For PbZrO3 (Amm2), the pressure is varied until the mean nearest-neighbour distance is 2.0687 Å within 0.0008 Å. All runs use LDA in VASP. Runs are possible only at the following settings: 0, 1.5, 3 and 6 GPa.

First run at 0 GPa: 2.0843 Å.

So far the result is too high, and because pressure usually brings the atoms closer together, the search moves to 1.5 GPa: 2.0806 Å.

A linear estimate through the last two results gives about 6.3 GPa. Nearest available is 6 GPa: 2.0692 Å.

That is close enough to the target, so the search stops here.